## Reaching a set minimum direct gap in WSe2 (P6_3/mmc) by adjusting the biaxial strain in the (0001) plane

At which biaxial strain in the (0001) plane does the minimum direct gap of WSe2 (P6_3/mmc) come to 1.451 eV, within 0.009 eV? Calculations with PBE in CP2K answer this. All structures were first relaxed with PBE+D3(BJ), and these relaxed structures were used here. No values are stored for settings other than -0.5, 0, +0.5 and +1 %.

Starting at 0 % gives a value of 1.571 eV. This is too high, and one run does not show which way to go, so a second run follows at +0.5 %. It gives 1.508 eV.

A linear estimate from the previous two runs gives about +0.95 %. Next comes +1 %, the nearest available setting, with 1.448 eV. That result is close enough to 1.451 eV, and the search stops after three runs.

The table below lists every run described above, in the order in which they were made.

```
strain (%)  minimum direct gap (eV)
0                             1.571
0.5                           1.508
1                             1.448
```